We search for the share of F replaced by H that brings the Poisson's ratio of NaF (rock salt) to 0.214. The tolerance is 0.003. All runs use PBEsol in VASP. We can run at 0, 25, 50, 75 and 100 %. No other settings are possible.

The first run, at 75 %, gives 0.196.

The value is too low. With one point the direction is unclear. At 25 %, the second run gives 0.225.

A linear estimate from the last two runs points to about 44 %. We run at 50 %, the closest setting available. The result is 0.212.

This is close enough to the target of 0.214. The search is complete.